Question: at which strain along [010] under uniaxial stress does the volume per atom of BaTiO3 (Amm2) reach 13.78 Å³, within 0.03 Å³? Answered with PET-OMat-S calculations in UPET 0.3.1. Only the settings -1.5, 0, +1.5 and +3 % are open for runs.

Starting at 0 %, the result is 13.59 Å³.

The last result is too low, and stretching a crystal usually gives it more volume. The next run therefore uses +1.5 % and gives 13.76 Å³. This meets the target within the tolerance, and no further runs are needed.